The task is to find the biaxial strain in the (0001) plane that brings the density of Ti4VCN4 (R3m) to 5.47 g/cm³, within 0.01 g/cm³. Calculations with PBE in VASP answer it. At present the workflow accepts just the settings -0.75, 0, +0.75 and +1.5 %.

The first run, at 0 %, gives 5.41 g/cm³.

The current value is too low, and stretching a crystal usually lowers its density. The next run therefore uses -0.75 % and returns 5.47 g/cm³. That meets the tolerance, and the search for 5.47 g/cm³ ends here.